**A search through crystals of three elements for a given density of states near the Fermi level**

We search 9 crystals of three elements for a density of states near the Fermi level of 0.723 states/eV per atom, within 0.010 states/eV per atom. Each candidate needs its own calculation. These use LDA in the unnamed plane-wave code. The atomic positions and cells had already been relaxed with PBE+D3(BJ).

The following table gives the known mean atomic mass of every candidate.

| candidate | mean atomic mass (u) |
|---|---|
| InAuS2 (P3m1) | 94 |
| VPtS4 (P2/m) | 62 |
| SiPbAs2 (R3m) | 96 |
| VWSe4 (P-6m2) | 92 |
| AuBiS2 (P3m1) | 118 |
| TlAuS2 (P3m1) | 116 |
| FeCoO4 (P2/m) | 30 |
| VWS4 (P-6m2) | 61 |
| VWO4 (P-6m2) | 50 |

The choice is guided by earlier results for crystals of three elements. In those, the mean atomic mass and the density of states near the Fermi level mostly move in opposite directions. A higher mean atomic mass therefore points to a lower density of states near the Fermi level.

First comes SiPbAs2. The calculated density of states near the Fermi level is 0.171 states/eV per atom.

This is too low. So we pick a crystal with a lower mean atomic mass: FeCoO4, with 30 u. It gives 0.716 states/eV per atom.

The result is close enough to the target. This crystal is the answer.